Matching a target lattice parameter a within a set of crystals of space group Pmm2

We have 12 crystals of space group Pmm2 and want the one with a lattice parameter a of 4.451 Å, allowing 0.020 Å. The lattice parameter a is calculated with PBEsol+D3 in SIESTA for one candidate at a time. Before starting, here is the mean atomic mass of every candidate:

| candidate | mean atomic mass (u) |
|---|---|
| Ga6Sb2As3P | 76.47 |
| Zn4Te3S | 84.55 |
| GaIn3Sb3P | 101.30 |
| Al6Sb2As3P | 55.10 |
| AlGaIn2Sb4 | 101.67 |
| AlInBiAs | 106.43 |
| In6Sb2As3P | 99.02 |
| Hg4Te3S | 152.15 |
| Cd4Te3S | 108.06 |
| MgHgTeSe | 107.87 |
| ZnHgTeSe | 118.14 |
| MgGa2GeN4 | 36.55 |

We pick candidates with one trend in mind. In earlier results for crystals of space group Pmm2, a higher mean atomic mass mostly came with a larger lattice parameter a.

First we calculate GaIn3Sb3P and obtain 4.424 Å.

Too low. Next is AlGaIn2Sb4, whose mean atomic mass is higher, at 101.67 u. Its result is 4.470 Å.

We are within the tolerance now, so the search stops here with this crystal after two runs.